**Finding the pressure that gives TaNb2N3 (C2/m) a chosen mean nearest-neighbour distance**

At which pressure does TaNb2N3 (C2/m) reach a mean nearest-neighbour distance of 2.1471 Å, within 0.0010 Å? We answer this with PBEsol calculations in Quantum ESPRESSO. Runs can only be done at 0, 5, 10 and 15 GPa.

A first run at 0 GPa returns 2.1553 Å.

It is known that pressure usually brings the atoms closer together. As the current value is too high, the search moves to 10 GPa and obtains 2.1385 Å.

The linear estimate from the last two runs is about 4.9 GPa. At 5 GPa, the nearest setting available, the result is 2.1474 Å.

That is close enough to the target of 2.1471 Å, and the search stops here.